AlH3 (R-3c): finding the strain along [0001] under uniaxial stress that gives a target maximum zone-centre phonon frequency without LO shift

At which strain along [0001] under uniaxial stress does the maximum zone-centre phonon frequency without LO shift of AlH3 (R-3c) come to 2079 cm⁻¹, within 2 cm⁻¹? We answered this with r2SCAN calculations in GPAW. Only -2, -1, 0, +1 and +2 % are available as settings for the runs.

Starting at +1 %, we obtain 2049 cm⁻¹. The value is too low, and one run does not show which way to go. A run at +2 % gives 2038 cm⁻¹. The linear estimate is -1.7 %. The nearest setting we can use is -2 %. It gives 2079 cm⁻¹. This meets the target within the tolerance. The search required three runs.